Reaching a target refractive index in AlBN2 (P3m1) by varying the share of Al replaced by Ga

The task is to find the share of Al replaced by Ga that brings the refractive index of AlBN2 (P3m1) to 2.34, within 0.01. Each run is a PBEsol calculation in VASP. Runs are available only at 0, 33.3, 66.7 and 100 %.

First run: at 33.3 %, the result is 2.26.

The value lies below the target. One point does not fix the direction. So we try 100 % next, which gives 2.34.

The result is close enough to 2.34. The search is complete after two runs.